The task is to find which of 9 crystals that contain gallium has a transverse speed of sound of 2.42 km/s, give or take 0.05 km/s. Each candidate is calculated in turn with PET-OMAD-S, using UPET. To guide the choice, the table below gives the mean atomic mass of each candidate, which is known in advance.

| candidate | mean atomic mass (u) |
|---|---|
| NbGaO4 (P2/c) | 37.77 |
| Ga3InAs4 (P-4m2) | 77.96 |
| YGa2N3 (Immm) | 45.06 |
| AlGa4In3Sb8 (Pm) | 101.53 |
| Ga3Sb2As (P3m1) | 87.94 |
| ScV2GaO8 (P-1) | 28.71 |
| AlGaIn2As4 (P-42m) | 78.25 |
| Sc3Al3Ga2N8 (Cmm2) | 29.21 |
| Al2GaInSb4 (P-42m) | 90.69 |

Among crystals that contain gallium, a higher mean atomic mass has mostly gone together with a lower transverse speed of sound in earlier results, and the search makes use of this.

1. We start with NbGaO4. Its transverse speed of sound is 3.53 km/s.
2. Too high, so we move to a higher mean atomic mass. The choice is AlGaIn2As4, whose mean atomic mass is 78.25 u, and its result is 2.37 km/s.

That result lies within the tolerance, which makes this crystal the one being sought. The search ends after two runs.